At which share of Ge replaced by Si does the band gap of Ge2N2O (Cmc2_1) reach 4.9 eV, give or take 0.1 eV? Calculations with HSE06@PBE in GPAW can answer that. The structures themselves were not relaxed in these calculations. That step had been done earlier with PBEsol. Only 0, 25, 50, 75 and 100 % are available as settings for the runs.

A first calculation at 75 % yields 5.8 eV. The value is above the target, and it is not yet clear which way the setting should change. At 50 % the result is 5.4 eV. The last two runs, joined by a straight line, reach the target at roughly 19 %. So the next run is at 25 %, the nearest setting available, giving 4.8 eV. That is close enough, and the search ends.